Target: density equal to 2.2 g/cm³ within 0.2 g/cm³, among 9 crystals that contain phosphorus. Method SCAN, code VASP, one candidate per run.

The table lists the candidates and their mean atomic mass, which is known in advance.

| candidate | structure | mean atomic mass (u) |
|---|---|---|
| Mo3P2C | R32 | 60.3 |
| In3AsP2 | P3m1 | 80.2 |
| Nb6As5P | P-62m | 80.3 |
| Ca3PCl3 | Pm-3m | 36.8 |
| Al2GaInP4 | Pm | 45.3 |
| TaP2 | P6/mmm | 81.0 |
| YP | rock salt | 59.9 |
| Al3Ga2InPN5 | Cm | 36.4 |
| Al3Ga2InP5N | Cm | 42.0 |

Earlier results for crystals that contain phosphorus show that those with a higher mean atomic mass mostly have a higher density. That guides the choice here.

The calculated density of TaP2, the first candidate, is 9.3 g/cm³.

The result is too high. Ca3PCl3, whose mean atomic mass is 36.8 u and so lower, gives 2.3 g/cm³.

This crystal meets the target within the tolerance. Total: two runs.